The question is which of 10 crystals that contain selenium reaches an effective electron mass of 0.15 mₑ, with a tolerance of 0.02 mₑ. Candidates are calculated individually with vdW-DF-cx in SIESTA 5.4.2.

The following values of the band gap come from earlier calculations on the candidates.

| candidate | band gap (eV) |
|---|---|
| Ga3InSe3S (P3m1) | 0.556 |
| Mg2Zn3Te4Se (R3m) | 0.819 |
| In4TeSeS2 (Cm) | 0.464 |
| AlCdSbSe (R3m) | 0.530 |
| Ga2TeSe (P-3m1) | 0.394 |
| MoTeSe (P6_3mc) | 0.628 |
| WSeS (Cm) | 0.899 |
| Zn4TeSe3 (P-43m) | 1.104 |
| Zn3TeSeS (Cm) | 1.108 |
| MgZnSe2 (P3m1) | 1.746 |

Earlier results for crystals that contain selenium show that those with a larger band gap mostly have a larger effective electron mass. This guides the choice of the next candidate.

Zn4TeSe3 is calculated first and gives 0.09 mₑ. Since the value is below the target, a crystal with a larger band gap is chosen next. This is Zn3TeSeS (1.108 eV), which gives 0.11 mₑ. The result is too low, so the next candidate has a larger band gap: MgZnSe2, at 1.746 eV. It gives 0.14 mₑ. The result matches the target of 0.15 mₑ within the tolerance, so this crystal is the one sought.